Setting the band gap of LiCrS2 (C2/m) by pressure

For LiCrS2 (C2/m), we look for the pressure that brings the band gap to 1.70 eV, to within 0.01 eV, using mBJ calculations in VASP. For the record, PBEsol was used to relax the crystal structures before these values were calculated. The available settings are limited to 0, 1.5, 3 and 6 GPa.

Run one is at 0 GPa and comes out at 1.74 eV. Run one used an extreme setting, and its value was too high. That leaves settings on one side only, and 3 GPa comes next, giving 1.62 eV.

By a linear estimate from the last two points, the target sits at about 1.0 GPa. The run at 1.5 GPa, the closest available, gives 1.68 eV. The search ends without a match. The target of 1.70 eV falls between the results for the neighbouring settings 0 GPa and 1.5 GPa, and both miss the tolerance. 1.5 GPa comes closest with 1.68 eV. Interpolating linearly puts the target at roughly 1.0 GPa.

Here are all the runs from above, in the order they were carried out.

\begin{tabular}{lr}
\hline
pressure (GPa) & band gap (eV) \\
\hline
0 & 1.74 \\
3 & 1.62 \\
1.5 & 1.68 \\
\hline
\end{tabular}